For Ge7Sn (Amm2), the uniaxial stress should come to 0.8 GPa, within 0.2 GPa. Calculations with GFN1-xTB in tblite 0.8.0 determine the strain along [100] under uniaxial stress needed. Calculations are available only at the following settings: -2, -1, +1 and +2 %.

The search begins at -2 %, with a result of -1.7 GPa. So far the result is too low. It is known that more stretching needs more tensile stress. The search therefore continues with -1 % and obtains -0.8 GPa. Drawing a straight line through the last two results puts the target near +0.8 %. At the nearest setting, +1 %, the result is 0.7 GPa. The target is reached at +1 %, with 0.7 GPa, after three runs.